## Finding a crystal with a set minimum direct gap among crystals that contain phosphorus

The task is to find, among 11 crystals that contain phosphorus, a crystal whose minimum direct gap is 0.365 eV to within 0.060 eV. Each candidate is calculated separately using Quantum ESPRESSO 7.5 with PBE. Before choosing, I collected the formation energy of each candidate from earlier calculations, as shown in the following table.

```json
[
  {"candidate": "Al2In3As4P", "structure": "R3m", "formation energy (eV/atom)": -0.327},
  {"candidate": "Al2GaP3", "structure": "Imm2", "formation energy (eV/atom)": -0.565},
  {"candidate": "Al2InP3", "structure": "Imm2", "formation energy (eV/atom)": -0.499},
  {"candidate": "Ga4As3P", "structure": "P3m1", "formation energy (eV/atom)": -0.348},
  {"candidate": "Ba3GaPO7", "structure": "P6_3mc", "formation energy (eV/atom)": -2.558},
  {"candidate": "Al2Ga3P5", "structure": "R3m", "formation energy (eV/atom)": -0.511},
  {"candidate": "Ga2InP3", "structure": "Imm2", "formation energy (eV/atom)": -0.353},
  {"candidate": "Al5B2As5P2", "structure": "R3m", "formation energy (eV/atom)": -0.232},
  {"candidate": "Al2GaBP4", "structure": "Pm", "formation energy (eV/atom)": -0.367},
  {"candidate": "AlIn5P6", "structure": "Pm", "formation energy (eV/atom)": -0.289},
  {"candidate": "ScAlP2", "structure": "P3m1", "formation energy (eV/atom)": -0.751}
]
```

I used a trend from earlier results for crystals that contain phosphorus. Those with a higher formation energy mostly have a smaller minimum direct gap. First I calculated Al2InP3, and the minimum direct gap is 1.689 eV. Above target, so the next candidate is Al5B2As5P2, with a higher formation energy of -0.232 eV/atom. It gives 0.390 eV. With this result, I have found the crystal I was looking for, after two runs.